Calculations with PET-MAD-S 1.6 (UPET 0.3.1) are used to find the strain along [0001] under uniaxial stress that brings the volume per atom of TiNbAlC (P-6m2) to 14.188 Å³, within 0.010 Å³. Calculations are available only at the following settings: 0, +1, +2 and +3 %.

The first run, at 0 %, gives 14.114 Å³. The result so far is too low. Given that stretching a crystal usually gives it more volume, +1 % is chosen next and yields 14.187 Å³. This agrees with the target within the tolerance. The search ends after two runs.